### A crystal with a chosen formation energy among crystals of four elements

Candidates from a set of 13 crystals of four elements are calculated one at a time with LDA in SIESTA, until one shows a formation energy of -1.0883 eV/atom within 0.1000 eV/atom. The table below lists the volume per atom of each candidate from earlier calculations.

\begin{tabular}{lrr}
\hline
candidate & structure & volume per atom (Å³) \\
\hline
GeBiSbTe4 & I-4m2 & 31.712 \\
Hf4TiNbN6 & P3m1 & 10.732 \\
Sr2TiPbO6 & P4/mmm & 13.156 \\
Sr2HgPdO4 & P4/mmm & 16.712 \\
Zn2PbTe2Se & Imm2 & 31.033 \\
BiSbTe2Se & C2/m & 30.110 \\
V3ZnCu3Pd & P4mm & 12.235 \\
TiTaVSi6 & P2 & 13.284 \\
AlIn4Sb2As3 & R3m & 29.060 \\
SrSc2B2O7 & R32 & 15.834 \\
MnZnCdS3 & Imm2 & 21.098 \\
Nb2MoCN2 & P3m1 & 10.405 \\
MgZn3Cd3Se7 & R3m & 24.927 \\
\hline
\end{tabular}

For crystals of four elements, earlier results link a larger volume per atom to a higher formation energy in most cases, which directs the search. For V3ZnCu3Pd, the first candidate, we obtain a formation energy of -0.0432 eV/atom. Being above the target, this points to a crystal with a smaller volume per atom, and Nb2MoCN2, at 10.405 Å³, yields -1.0287 eV/atom. This crystal therefore matches the target of -1.0883 eV/atom, and the search stops after two runs.